**Searching crystals of three elements for a target longitudinal speed of sound**

The goal is to find, among 11 crystals of three elements, one with a longitudinal speed of sound of 4.484 km/s ± 0.100 km/s. Each candidate is calculated with PBE in SIESTA.

The table lists the volume per atom of each candidate, taken from earlier calculations.

| candidate | volume per atom (Å³) |
|---|---|
| Sc2AlRu (P4/mmm) | 17.840 |
| Cd2SnO4 (Pbam) | 13.406 |
| Cs3KCl4 (Pm-3m) | 41.316 |
| Al4P3N (P-43m) | 17.939 |
| Al2CdSe4 (spinel) | 23.675 |
| Li2LaSn (Heusler) | 22.012 |
| NbAg3S4 (P-43m) | 27.785 |
| Zn4CdS5 (I-4m2) | 21.001 |
| Na2Sn2O3 (R-3m) | 19.256 |
| Cs2MoCl6 (Fm-3m) | 31.859 |
| Cd6SeS5 (P3m1) | 26.821 |

For crystals of three elements, earlier results link a larger volume per atom to a lower longitudinal speed of sound in most cases. This trend guides which candidate is tried next.

The search begins with Sc2AlRu, whose longitudinal speed of sound is 6.107 km/s. Above the target, so the search turns to a larger volume per atom. Cd6SeS5, at 26.821 Å³, yields 4.024 km/s. From a linear estimate, the target lies at a volume per atom of about 24.838 Å³. Among the candidates left, Al2CdSe4 is closest with 23.675 Å³, giving 4.486 km/s. It is the crystal that was looked for, found after three runs.